# Target bulk modulus within crystals of space group P3m1

Among 12 crystals of space group P3m1, one with a bulk modulus of 30.33 GPa is sought. The tolerance is 1.00 GPa. Calculations run one by one with the unnamed plane-wave code and rVV10.

The following table shows the mean nearest-neighbour distance for each candidate. The values come from earlier calculations.

| candidate | mean nearest-neighbour distance (Å) |
|---|---|
| Ge3I5Br | 3.0153 |
| Sn4SeS7 | 2.6372 |
| WSnSe2S2 | 2.5937 |
| ScGeSb3S7 | 2.6816 |
| SnBiBr | 3.1824 |
| ScGeSnSbTe5 | 3.0084 |
| Pb3I5Br | 3.2359 |
| Mo2Te3Se | 2.7045 |
| PtSO | 2.2480 |
| PbBr2 | 3.0830 |
| Pt2TeSe2S | 2.5795 |
| Sn3I5Br | 3.1905 |

Earlier results for crystals of space group P3m1 show a trend. Those with a larger mean nearest-neighbour distance mostly have a lower bulk modulus. This guides the choice of candidate.

First, ScGeSb3S7 is calculated. It gives 40.93 GPa. This is above the target. The next candidate should have a larger mean nearest-neighbour distance. The choice is ScGeSnSbTe5 (3.0084 Å), which gives 39.90 GPa. The target is lower. Hence SnBiBr is tried, whose mean nearest-neighbour distance is larger at 3.1824 Å. Its value is 30.12 GPa. This crystal meets the target of 30.33 GPa. The search ends here.